A prescribed mean nearest-neighbour distance for WMoO6 (P4mm) and the biaxial strain in the (001) plane required to reach it

The biaxial strain in the (001) plane at which the mean nearest-neighbour distance of WMoO6 (P4mm) attains 1.827 Å, to within 0.001 Å, is to be determined. For this purpose, calculations are carried out with PBEsol using VASP 6.6.1. The settings open to calculation are restricted to -2, -1, 0 and +1 %.

A first calculation is made at 0 %, giving 1.817 Å.

Because the current result is too low and stretching a crystal usually moves its atoms apart, the search proceeds to +1 %. The value found there is 1.827 Å.

With this result the target of 1.827 Å is reached within the tolerance, and the search is ended.